The aim is to find the strain along [0001] under uniaxial stress at which ZnS (P6_3mc) has a transverse strain of -0.72 %, within 0.09 %. Each run is a Stillinger-Weber calculation in LAMMPS 22 Jul 2025. The search is limited to the settings -2.4, -1.2, +1.2 and +2.4 %, since runs are possible there and nowhere else.

The first run, at +1.2 %, gives -0.41 %. The current result is too high, and a crystal that is stretched in one direction usually shrinks across it. The search therefore continues with +2.4 %, which gives -0.78 %. This result is close enough to the target, so no further run is needed. An interpolation between the runs puts exactly -0.72 % at about +2.21 %.